We want to find, among 12 crystals that contain aluminium, one with a transverse speed of sound of 3.423 km/s, give or take 0.040 km/s. I calculate the transverse speed of sound with GFN1-xTB in tblite 0.8.0 for one candidate after the other.

The table below lists the volume per atom for each candidate, taken from earlier calculations.

\begin{tabular}{lrr}
\hline
candidate & structure & volume per atom (Å³) \\
\hline
Al3Ga2As5 & R3m & 22.599 \\
AlGa2In2P5 & R3m & 23.504 \\
Al2Ga2SbAs2P & Ama2 & 23.472 \\
Al5Ga2InAs6P2 & Pm & 22.413 \\
Al2In2AsP3 & Cmm2 & 23.704 \\
Al2Ga2SbAsP2 & Pm & 23.176 \\
AlGa2As3 & P3m1 & 23.209 \\
Al4In3As3P4 & R3m & 23.323 \\
GaAl3As4 & P3m1 & 22.229 \\
Al4AsP3 & Cm & 21.430 \\
Al2Ga2As3P & Fmm2 & 22.474 \\
Al5SbP4 & I-4 & 21.856 \\
\hline
\end{tabular}

What helps here is that, for crystals that contain aluminium, earlier results show a larger volume per atom mostly going with a lower transverse speed of sound. I picked candidates on that basis.

The first calculation, for GaAl3As4, gave 2.609 km/s. Since the result is below the target, I moved to a smaller volume per atom and took Al4AsP3 (21.430 Å³), which gave 3.640 km/s. Drawing a straight line through the last two results, the target should lie near a volume per atom of 21.598 Å³. The closest remaining candidate is Al5SbP4 (21.856 Å³), which gave 3.425 km/s. Since that is close enough to 3.423 km/s, this crystal is the one the search was meant to find, and the search ends after three runs.